**A wanted maximum atomic spin moment for MnB2 (P6/mmm): finding the right biaxial strain in the (0001) plane**

At which biaxial strain in the (0001) plane does the maximum atomic spin moment of MnB2 (P6/mmm) come to 2.170 μB, within 0.008 μB? This is found out here by a series of calculations with PBEsol, carried out in GPAW. For this question, the settings at which runs can be carried out are -3, -1.5, 0, +1.5 and +3 %, and no others.

At 0 %, the first run gives 2.132 μB. This value is too low. From a single run it cannot be told in which direction to go, so a second run is made at -1.5 %. It gives 2.086 μB. By a linear estimate through the last two points, about +1.2 % would be needed. The run is therefore made at +1.5 %, the nearest available setting, and gives 2.166 μB. The required accuracy has been reached, and the search is finished with three runs.

The table below summarises the runs described above, listed in the order in which they were performed.

```
strain (%)  max. spin moment of an atom (μB)
0                                      2.132
-1.5                                   2.086
1.5                                    2.166
```